Which of 12 crystals that contain yttrium reaches a density of states near the Fermi level of 0.368 states/eV per atom within 0.030 states/eV per atom? I address this with r2SCAN calculations in the unnamed code, one candidate after another. Earlier calculations give the volume per atom for each candidate, as summarised below.

| candidate | structure | volume per atom (Å³) |
|---|---|---|
| YTiGa | P4/nmm | 21.67 |
| Y6MgAg | P-6m2 | 29.01 |
| Y4Se3 | R-3m | 25.90 |
| BaYFe2O5 | P4/mmm | 12.74 |
| YScSi | I4/mmm | 22.91 |
| Y2ZnPt | P4/mmm | 21.88 |
| YScSn | I4/mmm | 26.59 |
| YGe | Cmcm | 22.73 |
| Y4Zn2CuIr | R-3m | 21.35 |
| Y4GaAgHg2 | R-3m | 24.48 |
| YHF | half-Heusler | 13.07 |
| YAu2 | I4/mmm | 20.87 |

I guide the selection by a trend seen in earlier results for crystals that contain yttrium: a larger volume per atom mostly comes with a higher density of states near the Fermi level.

The first candidate is YTiGa, for which I obtain 0.964 states/eV per atom.

Since the value is too high, the next candidate should have a smaller volume per atom. I take YHF (13.07 Å³), which yields 0.388 states/eV per atom.

This crystal matches the target of 0.368 states/eV per atom within the tolerance, so it is the one I was looking for. The search took two runs.